For CoNiSi4 (R-3m), the density depends on the biaxial strain in the (0001) plane. Runs with PBEsol in VASP 6.6.1 are used to find where it equals 5.10 g/cm³, within 0.01 g/cm³. The available runs are limited to -2, -1, 0, +1 and +2 %.

We begin at +1 %. The result is 4.96 g/cm³. At this stage the value is too low. Because stretching a crystal usually lowers its density, the search moves to -1 %. The result is 5.10 g/cm³. With this result the target is met within the tolerance. In total the search took two runs.